For CsLaS2 (R-3m), the question is which biaxial strain in the (11-20) plane brings the volume per atom to 33.2 Å³, within 0.1 Å³. This is answered by calculations with r2SCAN in VASP. Runs are limited to -0.8, 0, +0.8 and +1.6 %, and no intermediate settings are available.

The first run, at 0 %, gives 32.9 Å³. So far the value is too low. It is known that stretching a crystal usually gives it more volume. The search therefore moves to +1.6 %, which gives 33.6 Å³. From the last two runs, a linear estimate puts the target at roughly +0.69 %. The run at +0.8 %, the nearest available setting, gives 33.2 Å³. The target value is thus reached within the tolerance, and the search ends at this point.

The table below gives the complete set of runs described here, in chronological order.

```
strain (%),volume per atom (Å³)
0,32.9
1.6,33.6
0.8,33.2
```